# On the thickness of a hydrogen-capped film with (110) faces required for a given band gap in C (diamond)

The aim is to find the thickness of a hydrogen-capped film with (110) faces at which C (diamond) has a band gap of 3.606 eV, to within 0.050 eV. Calculations were carried out with HSE06@PBE in GPAW 26.7.0. Before these calculations, all structures were relaxed with r2SCAN. Calculations are available only at 3.8, 8.8, 13.8 and 18.9 Å.

A first calculation at 18.9 Å gives a value of 2.663 eV.

The value from the first run, taken at an end of the range, was too low. Since the search cannot go further in that direction, it proceeds to 8.8 Å, where the value is 2.828 eV.

Since the last change was in the correct direction but insufficient, 3.8 Å is tried next and yields 3.581 eV.

This result is close enough to the target, within the stated tolerance, and the search ends at this point.

The runs described above are listed below in the order in which they were carried out.

| thickness (Å) | band gap (eV) |
|---|---|
| 18.9 | 2.663 |
| 8.8 | 2.828 |
| 3.8 | 3.581 |